Matching a target effective hole mass within crystals of the CsCl type

This entry records a search among 10 crystals of the CsCl type for an effective hole mass of 0.271 mₑ, within 0.030 mₑ. I run PBE in VASP 6.6.1 for one candidate at a time.

From earlier calculations I already have the band gap for every candidate, listed below.

| candidate | band gap (eV) |
|---|---|
| NaBr | 2.918 |
| TlI | 1.818 |
| CsAu | 1.067 |
| NaCl | 3.981 |
| InI | 1.035 |
| RbAu | 0.413 |
| KI | 3.240 |
| NaI | 2.274 |
| CsI | 3.669 |
| CsH | 2.570 |

Among crystals of the CsCl type, a larger band gap has mostly gone with a larger effective hole mass in earlier results, so I let that guide which candidate to try.

My first calculation is for CsH. The result is 0.486 mₑ.

That is too high, so I take a crystal with a smaller band gap: TlI, with 1.818 eV. It gives 0.617 mₑ.

With TlI the value went the wrong way, contrary to the rule of thumb. The band gap alone does not decide it, and I go on. To bring the value down I go to a smaller band gap: InI at 1.035 eV gives 0.271 mₑ.

The result is close enough to 0.271 mₑ, which makes this the crystal I was after.